Searching crystals that contain oxygen for a wanted transverse speed of sound

Here it is shown how one of 10 crystals that contain oxygen can be found with a transverse speed of sound within 0.060 km/s of 2.755 km/s. Each calculation is made with PET-OMat-S in UPET and covers a single candidate.

For each candidate, the volume per atom has been calculated before. The values are as follows.

```
candidate         volume per atom (Å³)
ScGaB2O6 (R-3)                   9.596
V2Cd2O7 (C2/m)                  14.888
Ga2FeO4 (spinel)                11.077
CaWO4 (I4_1/a)                  13.570
AuPO2 (R-3m)                    13.366
VWO4 (Pnc2)                     11.425
Ta3IrO8 (P2/m)                  11.857
TaFePb2O6 (C2/m)                13.029
Li2PtP2O7 (Imma)                13.035
NbAlSe2O2 (Cmmm)                15.913
```

For crystals that contain oxygen, the volume per atom and the transverse speed of sound have mostly moved in opposite directions in earlier results: a larger volume per atom went with a lower transverse speed of sound. The next candidate is chosen on this basis.

To begin with, the transverse speed of sound of Ga2FeO4 is calculated. It is 3.404 km/s.

The value is too high. The next candidate is therefore TaFePb2O6, whose volume per atom of 13.029 Å³ is larger, and 2.321 km/s is found for it.

If a straight line is drawn through the last two results, the target is expected at a volume per atom of about 12.247 Å³. The closest candidate left is Ta3IrO8 (11.857 Å³), for which 2.766 km/s is obtained.

With this crystal the target is reached, so no further candidates need to be calculated.